This section locates, by PBE calculations in GPAW 26.7.0, the strain along [010] under uniaxial stress for which the minimum direct gap of SrSn2PbO6 (Amm2) equals 2.17 eV within 0.01 eV. Calculations are available only at -1.5, 0, +1.5 and +3 %.

We begin at +3 %, which gives 1.96 eV.

Starting from an extreme setting, the first run fell short of the target. With one side of the range excluded, 0 % was chosen next and gave 2.17 eV.

With this, the search for 2.17 eV is complete after two runs.